Target density of WB (I4_1/amd): determination of the strain along [110] under uniaxial stress

Calculations with PBEsol in VASP determine the strain along [110] under uniaxial stress at which the density of WB (I4_1/amd) comes to 15.97 g/cm³, within 0.01 g/cm³. The choice of setting is restricted to -3, -2, -1 and 0 %.

The first run, at 0 %, gives 15.72 g/cm³. So far the value is too low, and stretching a crystal usually lowers its density. This points to -1 %, which gives 15.81 g/cm³. The last two runs, joined by a straight line, reach the target at about -2.8 %. The run at -3 %, the nearest setting, yields 15.97 g/cm³. The result is within the tolerance, so the search stops here, after three runs.

The table lists every run above in the order in which it was made.

| strain (%) | density (g/cm³) |
|---|---|
| 0 | 15.72 |
| -1 | 15.81 |
| -3 | 15.97 |